At which thickness of a film with (11-20) faces does the ionisation energy of Al2PN (P3m1) come to 5.272 eV, within 0.030 eV? This is determined from PBE calculations carried out in GPAW. All values refer to crystal structures that had been relaxed with PBEsol in an earlier step. Runs can be performed at 3.5, 5.2, 6.9 and 8.6 Å and at no other settings.

At 8.6 Å, the first calculation yields 5.018 eV. The search began at an extreme of the available settings. The value obtained there was too low, which leaves only settings on one side. Of these, 6.9 Å is taken next and gives 5.287 eV. This value meets the target of 5.272 eV within the tolerance, and no further run is needed.